Task: among 14 films with (11-20) faces, find one with an ionisation energy of 5.8 eV ± 0.1 eV. Candidates are calculated one by one with rev-vdW-DF2 in VASP 6.6.1. The calculations used structures previously relaxed with PBE.

The table below lists the band gap for each candidate, as obtained in earlier calculations.

```json
[
  {"candidate": "Cd3SeS2(11-20)", "crystal structure": "P3m1", "film": "4.3 Å", "band gap (eV)": 1.9},
  {"candidate": "In2CS(11-20)", "crystal structure": "R3m", "film": "7.7 Å", "band gap (eV)": 0.5},
  {"candidate": "Al5As4P(11-20)", "crystal structure": "R3m", "film": "4.0 Å", "band gap (eV)": 2.0},
  {"candidate": "CaHfPN(11-20)", "crystal structure": "R3m", "film": "7.0 Å", "band gap (eV)": 0.9},
  {"candidate": "SiGe2Sn(11-20)", "crystal structure": "R3m", "film": "4.2 Å, H-capped", "band gap (eV)": 1.7},
  {"candidate": "Ge2PbTe3(11-20)", "crystal structure": "–", "film": "13 Å, Pb at the surface", "band gap (eV)": 0.4},
  {"candidate": "Zn2SeS(11-20)", "crystal structure": "R3m", "film": "5.9 Å", "band gap (eV)": 2.0},
  {"candidate": "Mg2GeSe3(11-20)", "crystal structure": "P-3m1", "film": "3.9 Å", "band gap (eV)": 2.1},
  {"candidate": "Cs6IClO2(11-20)", "crystal structure": "P-6m2", "film": "16.2 Å", "band gap (eV)": 1.0},
  {"candidate": "TaGaC2(11-20)", "crystal structure": "R3m", "film": "8.6 Å", "band gap (eV)": 0.5},
  {"candidate": "GeTe(11-20)", "crystal structure": "–", "film": "13 Å, Ge at the surface", "band gap (eV)": 0.6},
  {"candidate": "CdGe2Te3(11-20)", "crystal structure": "–", "film": "13 Å, Cd at the surface", "band gap (eV)": 0.4},
  {"candidate": "SiGe4Sn(11-20)", "crystal structure": "P3m1", "film": "6.2 Å, H-capped", "band gap (eV)": 1.1},
  {"candidate": "Al4BiSbAs2(11-20)", "crystal structure": "R3m", "film": "10.7 Å", "band gap (eV)": 0.4}
]
```

For films with (11-20) faces, a larger band gap has mostly been found together with a higher ionisation energy in earlier results. The next candidate was selected on this basis. The first candidate is GeTe(11-20). Its ionisation energy comes out as 5.0 eV. Since the result is too low, Cs6IClO2(11-20) follows, its band gap being larger at 1.0 eV. It gives 2.6 eV. The result for Cs6IClO2(11-20) moved away from the target, against the rule of thumb. The band gap is therefore not all that counts. The search is continued. To raise the value, Mg2GeSe3(11-20) is calculated (band gap 2.1 eV, larger): 5.8 eV. This matches the target within the tolerance, and the search ends with this crystal.